For Ge2SiN4 (Cc), the effective electron mass is to reach 0.32 mₑ, within 0.01 mₑ. The pressure needed for this is found with PBE calculations in CP2K. All structures had first been relaxed with PBEsol. Runs are available only at 0, 4, 8 and 16 GPa.

The first run, at 0 GPa, gives 0.30 mₑ.

The opening run used the extreme setting at one end. Its result was too low. So the search moves inward to 4 GPa. This gives 0.32 mₑ.

This lies close enough to the target of 0.32 mₑ. The search stops after two runs.